This search aimed to find, among 12 crystals that contain silicon, one whose density came within 0.200 g/cm³ of 7.468 g/cm³. Each candidate was calculated in turn with r2SCAN using VASP 6.6.1.

The mean atomic mass of each candidate was already known and is listed in the following table.

| candidate | mean atomic mass (u) |
|---|---|
| TiTa2Si6 (C222) | 64.25 |
| Nb6SiPb (Pm-3) | 99.09 |
| K2PtSi2 (P-3m1) | 65.89 |
| TaWSi4 (Cmmm) | 79.52 |
| Ti2Co3PtSi2 (Pm) | 65.47 |
| HfTiV2Si4 (Pm) | 55.07 |
| TiSi2C3 (P6_3mc) | 23.34 |
| Si4SnC (Imm2) | 40.51 |
| Si7Pb9 (Cm) | 128.84 |
| Si2SnCO8 (C2) | 26.24 |
| SrHf2Si6PbO18 (P312) | 39.58 |
| V2CoNi2Si4 (P3m1) | 43.39 |

For crystals that contain silicon, a higher mean atomic mass had mostly coincided with a higher density in earlier results, so candidates were selected with this in mind. The first candidate was Si2SnCO8, whose density came out as 3.634 g/cm³. This was too low, so a crystal with a higher mean atomic mass was tried next: TaWSi4, with a mean atomic mass of 79.52 u. It gave 9.467 g/cm³. A linear estimate from the last two results put the target near a mean atomic mass of 61.26 u. The closest remaining candidate was TiTa2Si6 (64.25 u), which gave 7.474 g/cm³. It was thus the crystal the search had aimed at, and no further candidates were examined.